Matching a wanted electron affinity within a set of films that contain antimony

The question is which of 8 films that contain antimony has an electron affinity of 1.9 eV, within 0.1 eV. We calculate the electron affinity one candidate at a time, with HSE06 in VASP 6.6.1. Before these calculations, the structures had been relaxed with a different method, PBEsol.

For each candidate the band gap is known from earlier calculations, and the values are as follows.

| candidate | crystal structure | film | band gap (eV) |
|---|---|---|---|
| NaSnSb(10-10) | P6_3mc | 3.7 Å | 1.1 |
| AlIn2Sb2As(11-20) | P3m1 | 6.6 Å | 0.7 |
| GaInSbP(11-20) | P3m1 | 8.4 Å | 1.7 |
| Al5Sb3As2(100) | I-4m2 | 4.2 Å | 2.0 |
| KSbO2(001) | C2/c | 4.6 Å | 3.3 |
| Be5Sn5Sb6P4(110) | – | 11 Å, P at the surface | 0.5 |
| InSb(10-10) | wurtzite | 8.0 Å | 1.3 |
| Al2SbAs(11-20) | R3m | 4.2 Å | 2.3 |

We are guided by earlier results for films that contain antimony, in which those with a larger band gap mostly show a smaller electron affinity.

For NaSnSb(10-10), the first candidate, the electron affinity is 3.9 eV.

We are above the target, so we move to a larger band gap and take KSbO2(001) (3.3 eV). The result is 1.9 eV.

That matches the target of 1.9 eV, so this crystal is the one sought.